Controlling the minimum optical phonon frequency of Mg2SiO4 (spinel) by strain along [001] under uniaxial stress

At what strain along [001] under uniaxial stress does the minimum optical phonon frequency of Mg2SiO4 (spinel) reach 189 cm⁻¹ within 1 cm⁻¹? Runs with PBEsol in VASP settle this. Calculations are available only at 0, +0.8, +1.6 and +2.4 %, so the answer must be chosen from these settings.

The first run, at +1.6 %, gives 194 cm⁻¹. The value is above the target. As a single point gives no direction, the next run is at +2.4 %, which yields 189 cm⁻¹. With this result inside the tolerance, the search stops.